### Searching crystals of three elements for a target minimum direct gap

The question here is which of 11 crystals of three elements has a minimum direct gap of 3.357 eV, within 0.100 eV. We calculate the minimum direct gap for one candidate at a time, using HSE03 in the unnamed code. We took the structures as relaxed with LDA and did not relax them again.

For every candidate we already know the mean atomic mass, as listed below.

```
candidate	structure	mean atomic mass (u)
TiSnS4	I-4	49.14
Ga2BiN3	P3m1	65.07
Ga2InN3	P3m1	49.38
GaAlP2	P-4m2	39.66
Ta3VO10	Pm	53.84
GaAlSb2	P-4m2	85.06
ZrTi3O8	Cmmm	30.23
ZrGe3O8	Cmmm	36.43
CaCo2O4	spinel	31.71
In2CS	R3m	68.43
MgSnN2	R3m	42.76
```

In crystals of three elements, as earlier results show, the minimum direct gap mostly decreases as the mean atomic mass becomes higher. This served as our guide in the search. The search begins with ZrGe3O8. Its minimum direct gap is 3.786 eV. To bring the value down, we take MgSnN2, which has a higher mean atomic mass (42.76 u). This gives 0.663 eV. A straight-line estimate through the latest two results gives a mean atomic mass of about 37.30 u. Of the candidates not yet calculated, GaAlP2 lies nearest, at 39.66 u, and yields 2.128 eV. After three runs, the search ends without a match. The results so far and the rule that guided the search both point to a wanted crystal with a mean atomic mass between 36.43 u and 39.66 u, but none of the candidates not yet tried falls in that range. The closest result was that of ZrGe3O8, at 3.786 eV.